Here the question is which of 10 films that contain tellurium reaches an ionisation energy of 4.34 eV, within 0.05 eV. We answer it by calculating one candidate after another with PBEsol in the unnamed code.

The table below collects the band gap of every candidate, taken from earlier calculations.

<table>
<tr><th>candidate</th><th>crystal structure</th><th>film</th><th>band gap (eV)</th></tr>
<tr><td>Pb2TeSe(001)</td><td>C2/m</td><td>7.3 Å</td><td>0.3</td></tr>
<tr><td>PbTe(11-20)</td><td>NiAs type</td><td>13.5 Å</td><td>0.4</td></tr>
<tr><td>Sc2GeTe3Se(010)</td><td>Imm2</td><td>11.6 Å</td><td>0.3</td></tr>
<tr><td>MgZnHgTe3(11-20)</td><td>P3m1</td><td>9.0 Å</td><td>1.4</td></tr>
<tr><td>MgTe(10-10)</td><td>NiAs type</td><td>18.1 Å</td><td>1.2</td></tr>
<tr><td>Sc2Tl5Bi3Te10(11-20)</td><td>–</td><td>11 Å, Sc at the surface</td><td>0.5</td></tr>
<tr><td>Sn2Pb3Te4Se(100)</td><td>I4mm</td><td>4.5 Å</td><td>0.9</td></tr>
<tr><td>Cd6TeS5(100)</td><td>C2</td><td>12.6 Å</td><td>1.3</td></tr>
<tr><td>Ge3Sn3Te3SeS2(010)</td><td>Cm</td><td>6.2 Å</td><td>0.5</td></tr>
<tr><td>ZnCd2Te3(100)</td><td>Imm2</td><td>6.7 Å</td><td>1.6</td></tr>
</table>

For films that contain tellurium, earlier results link a larger band gap to a higher ionisation energy in most cases, and the search relies on this link.

1. For the first candidate, Sn2Pb3Te4Se(100), the calculation gives 4.61 eV.
2. The value lies above the target, and Sc2Tl5Bi3Te10(11-20), with a smaller band gap of 0.5 eV, comes next. The calculation yields 4.60 eV.
3. To bring the result down, the next candidate is Pb2TeSe(001), whose band gap of 0.3 eV is smaller. It gives 4.15 eV.
4. From the last two results, a linear estimate places the target at a band gap of about 0.4 eV. We choose PbTe(11-20), whose band gap of 0.4 eV is nearest, and obtain 4.35 eV.

This crystal is the one the search looks for, so the search ends.